**Finding the share of Te replaced by Se that gives AlAgTe2 (I-42d) a desired density**

Suppose we need the density of AlAgTe2 (I-42d) to be 5.157 g/cm³, within 0.020 g/cm³. Calculations with r2SCAN in VASP tell us which share of Te replaced by Se achieves this. Calculations are available only at the following settings: 0, 50, 75 and 100 %.

We begin at 100 % and obtain 4.948 g/cm³. The opening run was placed at the edge of the range of settings. Its result fell short of the target, which leaves only the settings on one side to explore. Moving to 75 % gives 5.060 g/cm³. Drawing a straight line through the two most recent results, the target lies at roughly 53 %. At the nearest setting, 50 %, the result is 5.145 g/cm³. The result lies within the tolerance of the target value, so no further runs are needed.